To determine the pressure that gives SrSe (rock salt) a mean nearest-neighbour distance of 3.032 Å (within 0.007 Å), I performed calculations with PBEsol in Quantum ESPRESSO. The available data are limited to the settings 0, 2, 4 and 8 GPa.

The first run, at 0 GPa, gives 3.095 Å.

The value so far is too high. Since pressure usually brings the atoms closer together, I move to 4 GPa, which gives 3.019 Å.

Since the target is bracketed by the runs at 0 GPa and 4 GPa, the next run was at 2 GPa, between the two. The result is 3.054 Å.

I have to conclude that none of the available settings is within the tolerance. The results for the neighbours 2 GPa and 4 GPa bracket the target of 3.032 Å. Of these, 4 GPa comes closest, giving 3.019 Å. A straight line through the two results would meet the target at roughly 3.3 GPa.

The table below lists all the runs described above, in the order in which I made them.

| pressure (GPa) | mean nearest-neighbour distance (Å) |
|---|---|
| 0 | 3.095 |
| 4 | 3.019 |
| 2 | 3.054 |